The question: at which biaxial strain in the (0001) plane does the minimum direct gap of SiO2 (P6_222) reach 7.573 eV, within 0.006 eV? We answer it with HSE06@PBE calculations in GPAW 26.7.0. The atomic positions and cells were first relaxed with PBE. Only -2, -1, 0, +1 and +2 % can be used as settings.

Starting at +2 % gives 7.603 eV. The first run used the setting at one end of the range, and its value came out too high. Only settings on one side remain, so 0 % is next. It gives 7.571 eV. The tolerance is met, and no further run is needed.